Calculations with PET-MAD-S 1.6+D3(BJ) in UPET, carried out for one candidate at a time, are used to find which of 14 crystals of space group P3m1 has a maximum zone-centre phonon frequency without LO shift of 430.1 cm⁻¹ within 20.0 cm⁻¹. Each candidate's bulk modulus has been determined in earlier calculations. The values are as follows.

| candidate | bulk modulus (GPa) |
|---|---|
| Ga4Te2SeS | 29.93 |
| HfSn3SeS7 | 36.61 |
| Sn3SeS5 | 39.56 |
| MgZnSe2 | 54.78 |
| Zr2HfSe3S3 | 36.59 |
| GaAlP2 | 83.26 |
| GeSnSe3S | 39.40 |
| InBPN | 139.18 |
| TiSnSe3S | 39.18 |
| Al3Ga5Te8 | 24.84 |
| GaAlN2 | 198.06 |
| Zr4SeS7 | 39.09 |
| GaAlAs2 | 69.84 |
| AlBPN | 164.38 |

Among crystals of space group P3m1, a higher bulk modulus has in earlier results mostly gone together with a higher maximum zone-centre phonon frequency without LO shift, and the selection follows this relation.

For the first candidate, AlBPN, the calculation gives 809.6 cm⁻¹. The value lies above the target. The search therefore moves to GaAlAs2, with a lower bulk modulus of 69.84 GPa, and obtains 367.7 cm⁻¹. By a linear estimate, the target corresponds to a bulk modulus of about 83.19 GPa. GaAlP2, whose bulk modulus of 83.26 GPa is nearest among the remaining candidates, yields 442.4 cm⁻¹. This crystal thus meets the target of 430.1 cm⁻¹ within the tolerance and ends the search after three runs.